This search looks for a crystal with a maximum zone-centre phonon frequency without LO shift of 573 cm⁻¹, within 20 cm⁻¹, among 10 crystals of space group P-3m1. The maximum zone-centre phonon frequency without LO shift is calculated with PET-OMat-S in UPET 0.3.1, one candidate at a time.

Earlier calculations provide the starting data. The table lists the volume per atom for each candidate.

| candidate | volume per atom (Å³) |
|---|---|
| SrAg2S2 | 22.7 |
| CaCu2Sb2 | 23.3 |
| Al6Co2AgIr3 | 13.5 |
| TiVCrN3 | 9.0 |
| Ti3Al2W3C4 | 12.5 |
| ZrTaAlC | 15.9 |
| HgPb2Se3 | 28.1 |
| Ba4HgSnS6 | 30.0 |
| Mn3Zn2Co6Sb | 12.1 |
| Mn3In2Co6Sb | 13.4 |

Among crystals of space group P-3m1, a larger volume per atom mostly goes with a lower maximum zone-centre phonon frequency without LO shift. The search uses this to choose the next candidate.

1. The first calculation is for SrAg2S2. The maximum zone-centre phonon frequency without LO shift is 243 cm⁻¹.
2. The value is too low. TiVCrN3 is calculated next, because its volume per atom of 9.0 Å³ is smaller. The result is 581 cm⁻¹.

This crystal meets the tolerance. The search among candidates is complete.